Task: find the pressure at which the mean nearest-neighbour distance of AlAs (zinc blende) reaches 2.4034 Å within 0.0020 Å, using GFN1-xTB calculations in tblite 0.8.0. The available settings are 0, 1, 2 and 3 GPa, and no others.

First, at 0 GPa, the result is 2.4148 Å. Value too high. Since pressure usually brings the atoms closer together, next: 2 GPa, giving 2.3937 Å. Drawing a straight line through the last two results gives roughly 1.1 GPa. The closest setting, 1 GPa, yields 2.4042 Å. This lies within the tolerance. Done after three runs.